**Adjustment of the minimum direct gap of BaTe (rock salt) by pressure**

The aim is to determine the pressure for which BaTe (rock salt) attains a minimum direct gap of 2.164 eV, within a tolerance of 0.009 eV. The calculations are carried out in VASP 6.6.1 with SCAN. Calculations are available only at the following settings: 0, 1, 2 and 3 GPa.

At 0 GPa, the initial calculation yields 2.336 eV. At the extreme setting used first, the value was too high. This leaves only the settings on one side to be tried. The run at 1 GPa gives 2.279 eV.

The straight line defined by the last two runs meets the target at approximately 3.0 GPa. The next run is therefore made at 3 GPa, the nearest available setting, giving 2.164 eV. The deviation from the target is within the tolerance, and the search stops here.